Selecting from crystals of three elements by minimum direct gap

Which of 8 crystals of three elements has a minimum direct gap of 1.778 eV, within 0.100 eV? We calculated the minimum direct gap with PBE in SIESTA, one candidate at a time. For each candidate, the mean nearest-neighbour distance is known from earlier calculations, as shown in the following table.

```
candidate  structure  mean nearest-neighbour distance (Å)
La3ReO8         Cmcm                                2.095
Ge2SiN4           Pm                                1.809
K2MoO4        spinel                                2.070
SrMgF4          R-3m                                2.232
Zn2SeS        P6_3mc                                2.406
Ga5AsP4        I-4m2                                2.414
ZrTiO4         P-4m2                                1.997
AlAgS2         I-42d                                2.361
```

We guided the choice by a trend seen in earlier results for crystals of three elements. Those with a larger mean nearest-neighbour distance mostly show a smaller minimum direct gap.

The first calculation, for Ga5AsP4, gives 1.231 eV. To raise the result, we chose AlAgS2, whose mean nearest-neighbour distance is smaller (2.361 Å). This gives 2.063 eV. The linear estimate for the mean nearest-neighbour distance is 2.379 Å. Among those left, Zn2SeS is closest, at 2.406 Å. Its value is 1.480 eV. The search ends here with no result. The mean nearest-neighbour distance sought lies between 2.361 Å and 2.406 Å, as follows from the computed values and the search rule. None of the uncomputed candidates falls in this window. The closest result remains that of AlAgS2, at 2.063 eV, against a target of 1.778 eV.